**Search among crystals that contain silicon for a wanted minimum direct gap**

Calculations with LDA in FLEUR MaX-R8.1 were run one candidate at a time to find which of 10 crystals that contain silicon had a minimum direct gap of 1.21 eV, within 0.10 eV. The calculations started from crystal structures that had been relaxed with r2SCAN. Before the search, the mean atomic mass of every candidate was already known. The values are listed here.

| candidate | structure | mean atomic mass (u) |
|---|---|---|
| HfSiC2 | R3m | 57.6 |
| MgSiP2 | I-42d | 28.6 |
| SiO2 | Pa-3 | 20.0 |
| Mg2SiGeO6 | C2/m | 24.5 |
| AlAgSiS4 | I-4 | 41.6 |
| SiC | P6_3mc | 20.0 |
| Si3CO8 | C2/m | 18.7 |
| CrSi2 | P6_422 | 36.1 |
| Hf3SiO8 | Immm | 57.6 |
| BaNa2SiSe4 | I-42m | 65.9 |

Earlier results for crystals that contain silicon showed that those with a higher mean atomic mass mostly had a smaller minimum direct gap, and this guided the choice of candidates.

Mg2SiGeO6 was taken first, and its minimum direct gap came out at 3.73 eV.

That was too high, so a crystal with a higher mean atomic mass came next: HfSiC2, whose mean atomic mass was 57.6 u. It gave 1.19 eV.

With this result close enough to 1.21 eV, the search among the crystals was complete.